Problem: among 11 films with (110) faces that contain iodine, find one with a minimum direct gap within 0.100 eV of 3.347 eV. Method: PBE, in VASP 6.6.1, calculating one candidate after another. Earlier calculations give the mean nearest-neighbour distance of each candidate, listed in the table below.

| candidate | crystal structure | film | mean nearest-neighbour distance (Å) |
|---|---|---|---|
| LiI(110) | rock salt | 12.8 Å | 2.807 |
| CsI(110) | CsCl type | 16.5 Å | 4.000 |
| Cs2SnI4Br2(110) | Imm2 | 6.9 Å | 3.025 |
| KTlI2(110) | P4/mmm | 6.1 Å | 3.497 |
| CsK2I3(110) | – | 10 Å, K at the surface | 3.828 |
| CsRb2I3(110) | – | 10 Å, Rb at the surface | 3.908 |
| CsTl2I3(110) | – | 10 Å, Tl at the surface | 3.762 |
| KI(110) | CsCl type | 15.4 Å | 3.713 |
| TlI(110) | rock salt | 7.6 Å | 3.488 |
| NaAlAsI(110) | Fmmm | 14.7 Å | 2.687 |
| Cs2PtI2Br4(110) | – | 8 Å, I at the surface | 2.824 |

For films with (110) faces that contain iodine, earlier results suggest that the minimum direct gap tends to be larger when the mean nearest-neighbour distance is larger. We let this guide the search.

1. We start with TlI(110). The calculation gives 2.041 eV.
2. We are below the target, so we move to CsI(110), with a larger mean nearest-neighbour distance of 4.000 Å. Its result is 3.343 eV.

Since this crystal meets the target, the search is finished after two runs.